We look for the pressure that brings the density of TaPtIrW (Pmm2) to 20.315 g/cm³, allowing a deviation of 0.040 g/cm³. Each run uses PBE in ABINIT. We are restricted to runs at 0, 4, 8 and 12 GPa.

Starting at 12 GPa, we obtain 20.545 g/cm³.

It is known that pressure raises the density. Since the value so far is too high, this points the search toward 8 GPa, and that setting gives 20.298 g/cm³.

So 8 GPa is the setting we were looking for: it gives 20.298 g/cm³, which meets the target, and it took two runs to get there.